We are given 10 crystals that contain manganese and wish to find one whose Fermi velocity lies within 0.2 ×10⁵ m/s of 5.7 ×10⁵ m/s. The Fermi velocity is computed for a single candidate at a time, with r2SCAN+rVV10 in VASP. All geometries were taken from earlier relaxations with PBE. The table lists the candidates together with their mean atomic masses, which are already known.

| candidate | structure | mean atomic mass (u) |
|---|---|---|
| MnPd | P4/mmm | 81 |
| MnAl | P4/mmm | 41 |
| MnCrSb2 | P-3m1 | 88 |
| MnCrBi2 | P-3m1 | 131 |
| MnPtSb | half-Heusler | 124 |
| MnNi3 | Cu3Au type | 58 |
| MnFeNiPt | Pmmm | 91 |
| Mn2CoSn | F-43m | 72 |
| Mn2CoGe | F-43m | 60 |
| EuMnO2 | R-3m | 60 |

Previous results for crystals that contain manganese suggest that a higher mean atomic mass generally accompanies a higher Fermi velocity. The choice of candidate is guided by this.

For the first candidate, MnNi3, we obtain a Fermi velocity of 4.2 ×10⁵ m/s. The target has not been reached, and so the next choice is MnPd, with a higher mean atomic mass (81 u). This gives 7.7 ×10⁵ m/s. The straight line through the last pair of results reaches the target at a mean atomic mass of about 68 u. We therefore take Mn2CoSn, whose mean atomic mass is 72 u, and find 5.7 ×10⁵ m/s. So this is the crystal we were seeking, and no further candidates need be examined.